## Screening films that contain mercury for a target ionisation energy

Task: find which of 12 films that contain mercury has an ionisation energy of 6.04 eV, within 0.03 eV. The ionisation energy is calculated for one candidate at a time with LDA in GPAW 26.7.0.

Earlier calculations give the band gap of each candidate:

```
candidate        crystal structure                     film  band gap (eV)
ZnHg2Te2Se(010)                  –  13 Å, Se at the surface          0.413
Hg2AsI(11-20)                  R3m                    6.7 Å          1.492
ZnHgTeSe(11-20)                R3m                    6.4 Å          1.170
CdHgTeS(11-20)                P3m1                    8.7 Å          1.057
MgHgS2(11-20)                  R3m                    6.1 Å          1.763
Hg2TeSe(11-20)                P3m1                    8.9 Å          0.746
Ag2HgSiTe4(100)              I-42m                    6.2 Å          0.882
ZnCdHgS3(010)                 Imm2                    4.0 Å          1.645
Hg3TeS2(11-20)                P3m1                    6.4 Å          0.777
ZnHg4Te5(100)                 Imm2                    6.7 Å          0.914
ZnHg2Te3(010)                    –  13 Å, Te at the surface          0.621
Hg2TeS(11-20)                  R3m                    4.3 Å          1.237
```

The choice is guided by earlier results for films that contain mercury: a larger band gap there mostly comes with a higher ionisation energy. First, ZnHg2Te3(010) is calculated. Its ionisation energy is 5.06 eV. This is too low, so the next candidate has a larger band gap: MgHgS2(11-20), with 1.763 eV. It gives 6.04 eV. The crystal therefore meets the target 6.04 eV, which completes the search.